The share of Ti replaced by Hf at which Ti3VO8 (Cm) attains a specified lattice parameter c

The lattice parameter c of Ti3VO8 (Cm) is to be brought to 6.8475 Å, within 0.0040 Å, by adjusting the share of Ti replaced by Hf. All runs use SevenNet-0 in SevenNet 0.13.0. Results can be obtained at 0, 33.3, 66.7 and 100 %. Intermediate or additional settings are not available.

Starting at 33.3 %, the value obtained is 6.7087 Å. The first value lies below the target. To determine which way to proceed, a second calculation is made at 0 %, giving 6.5570 Å. A linear estimate from the last two results places the target near 64 %. At 66.7 %, the closest setting available, the value is 6.8454 Å. This meets the target within the tolerance. The search concludes after three runs.